Among 14 crystals that contain phosphorus, one with a band gap of 2.01 eV, within 0.08 eV, is wanted. The calculations are done with rSCAN in GPAW 26.7.0, candidate by candidate. For each candidate we already have the mean nearest-neighbour distance from previous calculations:

| candidate | mean nearest-neighbour distance (Å) |
|---|---|
| Ga2AsP (Cm) | 2.3940 |
| Ga4Sb2AsP (P3m1) | 2.4983 |
| AlGa3P4 (P3m1) | 2.3687 |
| GaAlP2 (P-4m2) | 2.3679 |
| In2AsP (P3m1) | 2.5777 |
| Mg3PN (Pm-3m) | 2.2465 |
| AlGa3P4 (P-43m) | 2.3670 |
| Al2AsP (P-4m2) | 2.4002 |
| In6SbAs2P3 (P3m1) | 2.5985 |
| B2SbP (P-4m2) | 2.0719 |
| Al4Sb2AsP (P3m1) | 2.5021 |
| Rh2P (antifluorite) | 2.3951 |
| AlInP2 (P3m1) | 2.4138 |
| Ga3AsP2 (P3m1) | 2.3842 |

For crystals that contain phosphorus, a larger mean nearest-neighbour distance has mostly gone together with a smaller band gap in earlier results, and this helps us decide which candidate to try.

First, we calculate Mg3PN. The result is 2.18 eV. Since the result is above the target, we look for a larger mean nearest-neighbour distance. GaAlP2, at 2.3679 Å, gives 1.90 eV. Drawing a straight line through the previous two points, the target should be near a mean nearest-neighbour distance of 2.3202 Å. The nearest remaining candidate is AlGa3P4 (P-43m), at 2.3670 Å, which gives 1.92 eV. After three runs, the search ends without a match. From the results so far and the rule that guided the search, the crystal we are looking for should have a mean nearest-neighbour distance between 2.2465 Å and 2.3670 Å. However, none of the untried candidates falls in that range. The closest result was that of AlGa3P4 (P-43m), at 1.92 eV.